This search uses PBE0@PBE in GPAW to find out at which shear strain between [1-100] and [11-20] the minimum direct gap of GaAlSb2 (R3m) comes to 1.427 eV, within 0.006 eV. Before these calculations, the crystal structures were relaxed with PBEsol. Runs can be done only at 0, +1.12, +2.25 and +3.38 %, and at no other settings.

First up is 0 %, giving 1.472 eV. Run one used an extreme setting, and its value was too high. That leaves settings on one side only, and +1.12 % comes next, giving 1.469 eV. The last step went the right way but not far enough, so the next run goes further, to +2.25 %. It gives 1.429 eV. That is within tolerance of the target, so the search stops here after three runs.